# Finding the share of Co replaced by Cu that gives Co5IrWMo (Amm2) the wanted formation energy

Using r2SCAN in VASP, we look for the share of Co replaced by Cu at which Co5IrWMo (Amm2) reaches a formation energy of 0.21 eV/atom, allowing 0.01 eV/atom either way. Only a fixed set of settings is available for runs, namely 0, 20, 60, 80 and 100 %.

We start at 100 % and get 0.25 eV/atom. With the first run at one end of the range and its value too high, the remaining choices all lie on one side. Running 60 % gives 0.21 eV/atom. With that, the result is inside the tolerance and no further runs are needed.